Width of the top valence band of GaP (zinc blende) as a function of pressure

At what pressure does the width of the top valence band of GaP (zinc blende) come to 3.35 eV, within 0.01 eV? To answer this, we carried out PBE calculations with the unnamed code. Runs could be performed only at -2, -1, 0, 0.9, 2.1, 4.5, 9, 15, 22.5 and 30 GPa.

We started at 0 GPa, which gives 3.27 eV.

This lies below the target. To learn in which direction the value changes, a second run was made at 2.1 GPa, giving 3.40 eV.

A straight line through the last two runs reaches the target at about 1.29 GPa. The nearest available setting is 0.9 GPa, which gives 3.33 eV.

None of the settings reaches the target of 3.35 eV within the tolerance. It lies between the results for the neighbours 0.9 GPa and 2.1 GPa. Of these, 0.9 GPa is closer, giving 3.33 eV, and a straight line between the two results reaches the target at about 1.24 GPa.

Each run mentioned in the text appears in the table below, arranged in the order of calculation.

```
pressure (GPa)  top valence band width (eV)
0                                      3.27
2.1                                    3.40
0.9                                    3.33
```